Locating a target film height for FeBr2 (single layer) by scanning the biaxial strain in its plane

This work finds, by PBEsol calculations with VASP, the biaxial strain in its plane for which the film height of FeBr2 (single layer) equals 2.996 Å to within 0.006 Å. We considered exclusively the values 0, +1, +2 and +4 %.

Starting from +1 %, the result is 2.961 Å. This is too low, and one run does not indicate the direction, so a second run at +2 % follows. It gives 2.930 Å. Following a straight line through the latest pair of runs points to roughly -0.1 %. The calculation at 0 % returns 2.992 Å. The result agrees with the target of 2.996 Å within the tolerance, and the search is complete.